## Reaching a chosen mean nearest-neighbour distance in ZrHfSe2S2 (single layer) by adjusting the share of Se replaced by Te

For ZrHfSe2S2 (single layer), the share of Se replaced by Te giving a mean nearest-neighbour distance of 2.6132 Å within 0.0030 Å is sought through SevenNet-0 calculations in SevenNet 0.13.0. Runs are available at 0, 25, 50, 75 and 100 % and at no intermediate values.

At 75 %, the initial calculation yields 2.6462 Å.

This is too high, and one run does not indicate the direction, so a second run at 25 % follows. It gives 2.6126 Å.

This value is within the tolerance, and the search stops here after two runs.

The interpolated setting for exactly 2.6132 Å is about 25.9 %.